Screening of crystals of space group Pm for a target effective electron mass

From 15 crystals of space group Pm, a crystal with an effective electron mass of 0.23 mₑ, within 0.02 mₑ, was sought. Each candidate was calculated individually with PBEsol in VASP.

Values of the band gap from earlier calculations are given for all candidates in the table that follows.

```
candidate      band gap (eV)
BaCaZr2O6                3.1
Li4H8Br3ClO4             4.5
ZrSiGe2O8                1.5
Mg3HgSeS3                1.3
K8ZnHgAs2P2              0.8
HfSiSn2O8                1.9
NaAgH2S2                 1.6
BaCdC2S2N2Cl2            2.5
CdPbTeSO6                2.2
YAl6GaN8                 2.8
SiGePbN4                 0.5
Y3Sc2InN6                0.5
HfZnAl2N4                2.4
Al3In2B3N8               1.9
Na2Li2ScNbN4             0.9
```

Earlier results for crystals of space group Pm showed that those with a larger band gap mostly had a larger effective electron mass. This guided the choice of candidates.

1. The search began with YAl6GaN8, which gave 0.28 mₑ.
2. As the last result was too high, the search moved to a smaller band gap and took BaCdC2S2N2Cl2 (2.5 eV), giving 0.71 mₑ.
3. The result of BaCdC2S2N2Cl2 did not follow the expected trend and moved away from the target. This indicated that the band gap did not account for everything, and the search proceeded. Since the value exceeded the target, the next candidate had a smaller band gap. This was SiGePbN4 (0.5 eV), which gave 0.21 mₑ.

This crystal was therefore the one sought, and the search ended.